### Finding the biaxial strain in the (0001) plane that gives Mg2AsCl (R3m) the in-plane stress we want

Which biaxial strain in the (0001) plane gives Mg2AsCl (R3m) an in-plane stress of −2.70 GPa, to within 0.20 GPa? We find out by calculating with PBEsol in VASP 6.6.1. The runs are limited to -3, -1.5, +1.5 and +3 %, and nothing in between.

We start at −1.5 % and get −1.33 GPa. Right now we are too high. Here the physics helps: more stretching needs more tensile stress. That points us to −3 %, which gives −2.76 GPa.

This one lands close enough to −2.70 GPa, inside the tolerance, and the search ends. If we interpolate between the runs, we hit exactly −2.70 GPa at about −2.94 %.